The aim is a lattice parameter c of 5.674 Å (tolerance 0.003 Å) for HfSiSnO6 (P2), to be reached by adjusting the pressure. All runs are carried out with SevenNet at the SevenNet-l3i5 level. No settings other than 0, 1.5, 3 and 4.5 GPa are available for runs.

The search is begun at 0 GPa, where 5.729 Å is found. The current value being too high, the next setting is taken on the side indicated by the fact that pressure usually shortens the lattice parameters. At 3 GPa, 5.675 Å is found. The result agrees with the target, 5.674 Å, to within the tolerance. The search is therefore stopped.